At which biaxial strain in the (111) plane does the volume per atom of Rb2MnF6 (Fm-3m) come to 17.668 Å³, within 0.030 Å³? We answer this with AM05 calculations in SIESTA. Calculations are only available at the following settings: -1.6, -0.8, 0, +0.8 and +1.6 %.

At 0 %, the first run gives 17.751 Å³. The value so far is too high. Since stretching a crystal usually gives it more volume, the next setting to try is −0.8 %, which gave 17.649 Å³.

That is within the tolerance, so the search stops here. For reference, interpolation between the runs gives about −0.651 % for exactly 17.668 Å³.